The question here is at which biaxial strain in the (001) plane the density of NbWMo3 (Fmm2) reaches 11.76 g/cm³, within 0.02 g/cm³. We answer it with PBEsol calculations in VASP. The settings available for a run are -1, 0, +1 and +2 %, and nothing in between.

Our first setting is 0 %, which gives 11.88 g/cm³.

Running +1 % next gives 11.75 g/cm³. This setting was chosen because the value was too high and stretching a crystal usually lowers its density.

This meets the target within the tolerance. The search took two runs in total.